The objective is a mean nearest-neighbour distance of 1.6375 Å for ZrSi2O6 (C222), to within 0.0009 Å, by adjusting the pressure. Each run is an r2SCAN calculation in the unnamed code. Calculations are available only at the following settings: 0, 1.5, 3, 4.5 and 6 GPa.

An initial run is made at 0 GPa and gives 1.6520 Å.

The value so far is too high. Since pressure usually brings the atoms closer together, the next run uses 3 GPa, which gives 1.6423 Å.

A linear estimate from the last two runs places the target near 4.5 GPa. The run is therefore made at 4.5 GPa, the closest available setting, and gives 1.6377 Å.

The result is close enough to the target, and the search stops after three runs.

The table below lists each run described above, in the order performed.

| pressure (GPa) | mean nearest-neighbour distance (Å) |
|---|---|
| 0 | 1.6520 |
| 3 | 1.6423 |
| 4.5 | 1.6377 |